Which of 11 crystals that contain titanium has a bulk modulus of 130.9 GPa, to within 5.0 GPa? The bulk modulus is calculated with PET-OMAD-S in UPET 0.3.1, one candidate at a time. The following table lists the formation energy of the candidates, as found in earlier calculations.

| candidate | structure | formation energy (eV/atom) |
|---|---|---|
| Ti2TaNbRu4 | P4/mmm | -0.4932 |
| TiNbC2 | P4/mmm | -0.8173 |
| Zr2HfTi3N6 | C2/m | -1.9052 |
| TiW2CN2 | Amm2 | -0.6130 |
| TiMoSi2 | P-6m2 | -0.4337 |
| Ti2WSi5Ge | C2 | -0.5380 |
| Ti3WSi8 | Amm2 | -0.5290 |
| HfTi3WC5 | R3m | -0.7639 |
| TiNbC2 | P-6m2 | -0.5377 |
| TiTaN | P31m | -1.3317 |
| TiTa2Al8W | Imm2 | -0.2245 |

For crystals that contain titanium, earlier results indicate that the bulk modulus is mostly lower where the formation energy is higher. We let this steer the search. Starting with TiTaN, the calculation gives 225.0 GPa. Too high, so a higher formation energy is wanted. We take Ti2WSi5Ge (-0.5380 eV/atom), which yields 158.7 GPa. The result is above the target. The next candidate should have a higher formation energy, and TiTa2Al8W, at -0.2245 eV/atom, gives 131.5 GPa. With this result we have found the crystal sought, and the search ends.